**The biaxial strain in the (100) plane that gives CeVO4 (I4_1/amd) a chosen density**

This entry finds the biaxial strain in the (100) plane at which the density of CeVO4 (I4_1/amd) reaches 4.87 g/cm³, within 0.01 g/cm³. Calculations with PBE in VASP 6.6.1 supply each value. Only the settings -1.6, -0.8, 0, +0.8 and +1.6 % are available for this search.

A first run at 0 % returns 4.82 g/cm³.

So far the result is too low, and stretching a crystal usually lowers its density. The next run therefore uses -0.8 % and yields 4.87 g/cm³.

This meets the target of 4.87 g/cm³ within the tolerance, so no further run follows.